We are looking for a crystal among 12 crystals that contain palladium whose degree of spin polarisation near the Fermi level is 17.26 %, give or take 2.00 %. Each candidate is calculated separately with PBEsol in GPAW. From earlier calculations we already know the volume per atom of every candidate. The values are collected here:

| candidate | structure | volume per atom (Å³) |
|---|---|---|
| TiCu2Pd | P4/mmm | 13.460 |
| MnFePd6 | Fm-3m | 14.188 |
| Fe3Pd | Cmmm | 12.480 |
| Fe2Ni2PdPt3 | Pmmm | 13.190 |
| AlFeNi3Pd3 | P-4m2 | 12.547 |
| Co2PdPt | Pmmm | 12.874 |
| Pd3Ru3Si2Ge | P-6 | 14.037 |
| MnFe2Pd3 | Pmmm | 13.601 |
| Co3Pd2PtSi3 | Amm2 | 12.364 |
| MnFe2PdPt2 | P4/mmm | 13.697 |
| CoNi2Pd | F-43m | 11.773 |
| FePd3 | Pmmm | 14.025 |

We can use a trend from earlier results here. For crystals that contain palladium, those with a larger volume per atom mostly have a lower degree of spin polarisation near the Fermi level.

For Co2PdPt, the first crystal we try, the result is 68.66 %. Too high. We pick MnFePd6, whose volume per atom is larger at 14.188 Å³, and obtain 15.95 %. That matches the target within the tolerance, and the search ends with this crystal.